Using PBE+D3(BJ) in the unnamed code, we look for the share of Nb replaced by Bi that brings the lattice parameter a of NbSeS (Pm) to 5.8441 Å, within 0.0100 Å. Any answer must be taken from the settings that can actually be run, which are 0, 8.33, 12.5 and 25 %.

The search begins with a run at 25 %, giving 6.1187 Å. With the first run at the end of the available range and its result too high, the search can only move one way. Next is 8.33 %, which gives 5.9219 Å.

A linear estimate from the last two runs gives about 1.7 %. The nearest setting we can use is 0 %, and it yields 5.8391 Å. This meets the target of 5.8441 Å within the tolerance, so no further runs are needed.